# Picking a candidate from chlorine-doped crystals with a given substitution energy

To find which of 16 chlorine-doped crystals has a substitution energy of 4.51 eV within 0.20 eV, I calculated the substitution energy for one candidate at a time with r2SCAN in VASP. Earlier calculations give the following distances to the site's neighbours for the candidates:

```
candidate   crystal structure                             defect  mean distance to neighbours (Å)
ZnS                  wurtzite         Cl-doped, cell of 36 atoms                           2.5335
Zr3HfSi4S4               I4mm         Cl-doped, cell of 24 atoms                           2.7632
MgCr5Se8                F-43m         Cl-doped, cell of 28 atoms                           2.5829
AlCuSe2                 I-42d         Cl-doped, cell of 32 atoms                           3.0157
CoSbS                   P2_13         Cl-doped, cell of 24 atoms                           2.4832
Zn2SeS                    R3m         Cl-doped, cell of 32 atoms                           2.5726
BaIr2B2                I4/mmm         Cl-doped, cell of 25 atoms                           2.8570
Li2Se            antifluorite         Cl-doped, cell of 48 atoms                           2.7266
Mg6TeSe3S2               P3m1         Cl-doped, cell of 48 atoms                           2.6554
PtBiTe                  P2_13         Cl-doped, cell of 24 atoms                           2.8627
HfS2                        –  Cl-doped, sheet, cell of 36 atoms                           2.6948
W2C                     P-31m         Cl-doped, cell of 27 atoms                           2.3645
Sb4Te3Se3                   –  Cl-doped, sheet, cell of 20 atoms                           3.1459
KBr                 CsCl type         Cl-doped, cell of 32 atoms                           3.3868
BAs               zinc blende         Cl-doped, cell of 54 atoms                           2.3483
Zn3CdTeS3                P3m1         Cl-doped, cell of 32 atoms                           2.7040
```

For chlorine-doped crystals, previous results suggest that the distance to the site's neighbours and the substitution energy tend to move in opposite directions. So a candidate with a larger distance to the site's neighbours is likely to have a lower substitution energy. I started with Cl-doped Zr3HfSi4S4, which gives 0.83 eV. We are below the target, so I chose Cl-doped BAs, which has a smaller distance to the site's neighbours (2.3483 Å). The calculation gives 4.40 eV. So this crystal is the one, found after two runs.